The question is at which biaxial strain in the (100) plane the volume per atom of Al4Ga2Sb3As3 (Cm) reaches 25.63 Å³, within 0.04 Å³. Calculations with PBEsol in VASP 6.6.1 answer it. Each run must use one of the settings -1.5, -0.75, 0, +0.75 and +1.5 %.

At 0 % the result is 25.81 Å³.

It is known that stretching a crystal usually gives it more volume. The value reached so far is too high. The next run therefore uses -0.75 %. Its result is 25.61 Å³.

This is close enough to the target. No further runs are needed.